## Tuning the volume per atom of LiAlO2 (R3m) through the share of Al replaced by Ga

The question was at which share of Al replaced by Ga the volume per atom of LiAlO2 (R3m) reached 10.795 Å³, within 0.040 Å³. We answered it with PBEsol calculations in the unnamed code. The available settings were 0, 33.3, 66.7 and 100 %. No others could be used.

The first run was at 0 %. It gave 10.085 Å³.

The first run had used the setting at one end of the range. Its result was too low. Only settings on one side were left. The next was 66.7 %. It gave 10.556 Å³.

The result improved but did not reach the target. At 100 %, further along, we got 10.819 Å³.

This was within the tolerance. The search stopped.

The runs, interpolated, put exactly 10.795 Å³ at about 97.0 %.